Among 12 films with (10-10) faces, which one reaches a work function of 4.215 eV, within 0.030 eV? We calculate the work function with PBEsol in GPAW 26.7.0, candidate by candidate.

Earlier calculations give the mean nearest-neighbour distance of each candidate. The table lists these values.

```json
[
  {"candidate": "GaCuAuSn(10-10)", "crystal structure": "–", "film": "7 Å, Ga at the surface", "mean nearest-neighbour distance (Å)": 2.564},
  {"candidate": "Cd(10-10)", "crystal structure": "hcp", "film": "7.6 Å", "mean nearest-neighbour distance (Å)": 2.926},
  {"candidate": "TiTaC2(10-10)", "crystal structure": "R-3m", "film": "4.5 Å", "mean nearest-neighbour distance (Å)": 2.030},
  {"candidate": "Li5Mg(10-10)", "crystal structure": "P-62m", "film": "13.7 Å", "mean nearest-neighbour distance (Å)": 3.002},
  {"candidate": "Cu(10-10)", "crystal structure": "hcp", "film": "8.7 Å", "mean nearest-neighbour distance (Å)": 2.486},
  {"candidate": "Zr(10-10)", "crystal structure": "hcp", "film": "11.0 Å", "mean nearest-neighbour distance (Å)": 3.102},
  {"candidate": "Zr4CN3(10-10)", "crystal structure": "–", "film": "11 Å, C at the surface", "mean nearest-neighbour distance (Å)": 2.250},
  {"candidate": "Ta2GaC(10-10)", "crystal structure": "P6_3/mmc", "film": "13.4 Å", "mean nearest-neighbour distance (Å)": 2.299},
  {"candidate": "MoN(10-10)", "crystal structure": "NiAs type", "film": "7.5 Å", "mean nearest-neighbour distance (Å)": 2.106},
  {"candidate": "NiPd(10-10)", "crystal structure": "–", "film": "9 Å, Ni at the surface", "mean nearest-neighbour distance (Å)": 2.496},
  {"candidate": "ZrTa2C3(10-10)", "crystal structure": "P-3m1", "film": "5.5 Å", "mean nearest-neighbour distance (Å)": 2.040},
  {"candidate": "Al(10-10)", "crystal structure": "hcp", "film": "19.7 Å", "mean nearest-neighbour distance (Å)": 2.815}
]
```

Earlier results for films with (10-10) faces show a trend. Those with a larger mean nearest-neighbour distance mostly have a smaller work function. We use this to guide the choice. The first candidate is Zr4CN3(10-10). Its work function comes out as 4.598 eV. The result is too high. NiPd(10-10) has a larger mean nearest-neighbour distance, namely 2.496 Å. It comes out at 4.977 eV. NiPd(10-10) did not behave as the rule of thumb predicts. Its result is further from the target. The mean nearest-neighbour distance is only part of the picture. We are above the target. We pick a crystal with a larger mean nearest-neighbour distance. That is Zr(10-10), with 3.102 Å, and it gives 3.887 eV. The linear estimate from the last two results is a mean nearest-neighbour distance of about 2.920 Å. Among the remaining candidates, Cd(10-10) is nearest, with 2.926 Å. The result is 4.210 eV. This crystal is the one sought. The search took four runs.